PET-OMat-S calculations in UPET are used to find, among 12 crystals of four elements, one with a maximum zone-centre phonon frequency without LO shift of 645 cm⁻¹. A result within 20 cm⁻¹ counts as a match. Candidates are calculated one by one. The mean nearest-neighbour distances of the candidates come from earlier calculations. They are as follows.

\begin{tabular}{lrr}
\hline
candidate & structure & mean nearest-neighbour distance (Å) \\
\hline
Li2MgSiGe2 & R3m & 2.555 \\
HfNb2WN4 & P2/m & 2.206 \\
NbRuMo2O10 & P4mm & 1.812 \\
AlAuPbAs2 & Pmmm & 2.716 \\
Cd3Pb2TeSe4 & Cm & 2.753 \\
FeCo2PtB4 & Pm & 1.983 \\
TaNbWC3 & Imm2 & 2.200 \\
Hg5TeSe2S2 & I-4m2 & 2.682 \\
Li2TaNbS6 & R3 & 2.395 \\
Sr2HfPbO6 & P4/mmm & 2.252 \\
Co3PtSi3Ge & Pm & 2.318 \\
NbW2Si5Ge & Cm & 2.644 \\
\hline
\end{tabular}

Within crystals of four elements, the maximum zone-centre phonon frequency without LO shift is mostly lower where the mean nearest-neighbour distance is larger. Earlier results show this trend. It guides which candidate comes next. NbW2Si5Ge is calculated first. It gives 402 cm⁻¹. The value falls short. Moving to a smaller mean nearest-neighbour distance, the next candidate is Co3PtSi3Ge (2.318 Å). It gives 422 cm⁻¹. This is too low. A crystal with a smaller mean nearest-neighbour distance is next: NbRuMo2O10, with 1.812 Å. It gives 835 cm⁻¹. A linear estimate from the last two results gives a mean nearest-neighbour distance of about 2.045 Å. The closest remaining candidate is FeCo2PtB4, at 1.983 Å. The result is 673 cm⁻¹. Above the target. The search turns to TaNbWC3, whose mean nearest-neighbour distance is 2.200 Å, a larger value. Its result is 651 cm⁻¹. That is close enough to 645 cm⁻¹. This crystal is the one looked for.